Finding the strain along [11-20] under uniaxial stress that gives ScInN2 (R3m) a wanted phonon-limited hole mobility at 300 K

For ScInN2 (R3m), the phonon-limited hole mobility at 300 K is to be brought to 40.3 cm²/(V s), within 0.9 cm²/(V s), by choosing the strain along [11-20] under uniaxial stress. Calculations with PBEsol in Quantum ESPRESSO 7.5 at different settings settle the question. The mobility also draws on other calculations: HSE06 bands from VASP, and GGA electron–phonon couplings from Quantum ESPRESSO. Calculations are available only at 0, +0.75, +1.5 and +2.25 %, so the answer has to be chosen from among these settings.

Starting at 0 %, the result is 25.9 cm²/(V s). We started at one end of the available settings, and the value there is too low. Only the settings on the opposite side can help, so the next run uses +0.75 % and yields 34.4 cm²/(V s).

A straight line through the last two runs reaches the target at about +1.27 %. The nearest available setting is +1.5 %, which gives 40.2 cm²/(V s). That is close enough to the target, and the search is complete after three runs.